The search covers 10 crystals that contain caesium, with the goal of a volume per atom of 29.45 Å³ within 0.80 Å³. One candidate at a time is calculated with PBE, run in CP2K.

The table below gives the known mean atomic mass of every candidate.

```
candidate            mean atomic mass (u)
CsRbH2 (P4/mmm)                      55.1
Cs2AlCuI6 (P4/mmm)                  111.8
Cs2AlCuBr6 (P4/mmm)                  83.6
Cs2TiWI6 (P-3m1)                    125.9
Cs2AlCuCl6 (P4/mmm)                  56.9
CsTeSeO6 (Imma)                      48.4
CsPbIBr2 (P4/mmm)                   125.4
Cs4SnO4 (C2/c)                       79.4
Cs2HfWCl6 (P-3m1)                    84.1
Cs2Pb2I5Br (I4/mmm)                 139.5
```

Earlier results for crystals that contain caesium show that those with a higher mean atomic mass mostly have a larger volume per atom. This trend guides the choice of the next candidate. The first calculation, for Cs4SnO4, yields a volume per atom of 27.77 Å³. The value is below the target. The next candidate therefore has a higher mean atomic mass: Cs2HfWCl6, at 84.1 u, gives 29.37 Å³. This crystal meets the requirement, and the search is complete after two runs.